In search of the right thickness of a film with (010) faces: the density of states near the Fermi level of TiSiGe (C2/c)

The aim here is to find the thickness of a film with (010) faces at which TiSiGe (C2/c) attains a density of states near the Fermi level of 0.58 states/eV per atom, to within 0.01 states/eV per atom. The answer comes from calculations with PBE, run in VASP 6.6.1. Relaxation of the crystal structures preceded these calculations and was carried out with PBEsol. Calculations are available only at the following settings: 4.2, 8.4, 12.5 and 16.7 Å.

At 12.5 Å, the starting point, the calculation returns 0.51 states/eV per atom.

Because the value is below the target and its trend is not yet known, the next run is placed at 4.2 Å. It gives 0.77 states/eV per atom.

The target lies between the results at 4.2 Å and 12.5 Å, so the next run is at 8.4 Å, between the two. It gives 0.58 states/eV per atom.

With this result inside the tolerance, the search is complete after three runs.